Our goal here is a lattice parameter b of 7.870 Å for CdCu2SiSe2S2 (Fmm2), within 0.003 Å. We vary the pressure and calculate each setting with r2SCAN in the unnamed plane-wave code. Here the calculations cover 0, 0.5, 1 and 2 GPa and no other settings.

Our first try is at 1 GPa, and it comes out at 7.897 Å. Right now we are too high. Here the physics helps: pressure usually shortens the lattice parameters. That points us to 2 GPa, which gives 7.870 Å. That falls inside the tolerance around the target, and we are done after two runs.